**Finding the share of Ir replaced by Pt that gives Ti2Co3Ir3 (R-3m) a target quasiparticle mass enhancement**

We want to find the share of Ir replaced by Pt at which Ti2Co3Ir3 (R-3m) has a quasiparticle mass enhancement of 1.539, to within 0.010, using PBEsol+DMFT in w2dynamics 1.1.5 on the bands of Quantum ESPRESSO 7.5. The geometries were taken from an earlier relaxation with r2SCAN. The calculations assume a paramagnet at 600 K. The settings open to us are 0, 33.3, 66.7 and 100 %, and no runs are possible in between.

At 100 %, the first calculation yields 1.704. The first run used the setting at the very end of the range, and its result came out too high. That leaves only the settings on one side of it, so the next run used 33.3 %, which gave 1.539. With that, the result sits within the tolerance of the target, and the search closes after two runs.